For PtS (P4_2/mmc), I searched for the biaxial strain in the (001) plane that sets its volume per atom to 18.576 Å³, within 0.030 Å³, using WC in GPAW 26.7.0. Only the following settings could be computed: -1.5, -0.75, 0, +0.75 and +1.5 %.

The first calculation, at 0 %, comes out at 18.421 Å³. So far the value was too low. It is well established that stretching a crystal usually gives it more volume, so the next setting to try was +0.75 %, and it gave 18.579 Å³. That result lies within the tolerance, so two runs were all it took.